We search among 10 zirconium-doped crystals that contain aluminium for one with a change in volume per atom of 1.2 %. A difference of 0.2 % is allowed. Each candidate is calculated in turn with PBE in VASP 6.6.1. The distance to the site's neighbours of every candidate is known from earlier calculations. Here they are.

```
candidate  crystal structure                      defect  mean distance to neighbours (Å)
AlInO3                    Cm  Zr-doped, cell of 30 atoms                            2.153
ScAlGaN3                P3m1  Zr-doped, cell of 24 atoms                            2.224
Al2O3                   R-3c  Zr-doped, cell of 40 atoms                            2.143
YSc2AlN4                P2/m  Zr-doped, cell of 32 atoms                            2.232
SrAl4                 I4/mmm  Zr-doped, cell of 25 atoms                            3.420
Sc3AlN4               I4/mmm  Zr-doped, cell of 32 atoms                            2.237
YSc2Al2N5                R3m  Zr-doped, cell of 40 atoms                            2.229
AlGaInN3                  Cm  Zr-doped, cell of 36 atoms                            2.069
LaYAl2O6                 R32  Zr-doped, cell of 40 atoms                            2.197
TaNb3Al12               Pmmm  Zr-doped, cell of 32 atoms                            2.868
```

Earlier results hold a useful hint for zirconium-doped crystals that contain aluminium. Those with a larger distance to the site's neighbours tend to have a smaller change in volume per atom. So the distance to the site's neighbours guides the search.

Our first choice is Zr-doped SrAl4. The calculated change in volume per atom is −4.0 %.

This is too low. So we pick a crystal with a smaller distance to the site's neighbours: Zr-doped TaNb3Al12, with 2.868 Å. It gives 1.2 %.

It is within the tolerance, so the search ends with this crystal.